Search over biaxial strain in the (001) plane for a chosen density of GaSb (zinc blende)

Calculations with RPBE+D3 in VASP were used to find at which biaxial strain in the (001) plane the density of GaSb (zinc blende) came to 5.262 g/cm³, within 0.008 g/cm³. At no setting other than -1, 0, +1 and +2 % was a run possible.

At 0 %, the starting point, the result was 5.372 g/cm³. The result up to this point was too high. Because stretching a crystal usually lowers its density, the setting was changed to +2 %. This gave 5.261 g/cm³.

This was within the tolerance, and the search ended. By interpolation between the runs, a result of exactly 5.262 g/cm³ would correspond to about +1.98 %.